# A crystal with a set effective hole mass, sought among crystals that contain potassium

The task is to find, among 11 crystals that contain potassium, a crystal whose effective hole mass is 0.76 mₑ, with a tolerance of 0.05 mₑ. Each candidate is calculated in turn using PBEsol in VASP 6.6.1.

For each candidate, the minimum direct gap is already known from previous calculations. These values are collected below.

```json
[
  {"candidate": "KInTe2", "structure": "I4/mcm", "minimum direct gap (eV)": 1.137},
  {"candidate": "K2CuAsCl6", "structure": "Fm-3m", "minimum direct gap (eV)": 1.645},
  {"candidate": "K2Hg3Ge2S8", "structure": "C2", "minimum direct gap (eV)": 1.994},
  {"candidate": "K2YAuCl6", "structure": "Fm-3m", "minimum direct gap (eV)": 2.615},
  {"candidate": "K2LiVS4", "structure": "Fddd", "minimum direct gap (eV)": 1.497},
  {"candidate": "K3AuGe4", "structure": "Pmmn", "minimum direct gap (eV)": 0.811},
  {"candidate": "KNa2BiF6", "structure": "Fm-3m", "minimum direct gap (eV)": 3.805},
  {"candidate": "KNa4LiSb2", "structure": "R-3m", "minimum direct gap (eV)": 0.501},
  {"candidate": "KLaNbBiO6", "structure": "F-43m", "minimum direct gap (eV)": 0.620},
  {"candidate": "K2LaAlTe4", "structure": "C2/m", "minimum direct gap (eV)": 0.354},
  {"candidate": "K6NbAsSe8", "structure": "R3", "minimum direct gap (eV)": 1.335}
]
```

For crystals that contain potassium, previous results indicate that the effective hole mass is mostly larger where the minimum direct gap is larger. The search makes use of this when choosing the next crystal.

First, K2LaAlTe4 is calculated, giving 0.28 mₑ. The result is below the target. We therefore move to a larger minimum direct gap and take KInTe2 (1.137 eV), which gives 0.57 mₑ. The last two results, taken on a straight line, point to a minimum direct gap of about 1.650 eV. We therefore take K2CuAsCl6, whose minimum direct gap of 1.645 eV is nearest, and obtain 0.35 mₑ. The result for K2CuAsCl6 moved away from the target, against the rule of thumb, so minimum direct gap is not all that counts. The search goes on. Since the value falls short of the target, the next candidate should have a larger minimum direct gap. This is K2YAuCl6, at 2.615 eV, which yields 0.74 mₑ. At 0.74 mₑ, the result for K2YAuCl6 is close enough to 0.76 mₑ, and four runs were needed to find it.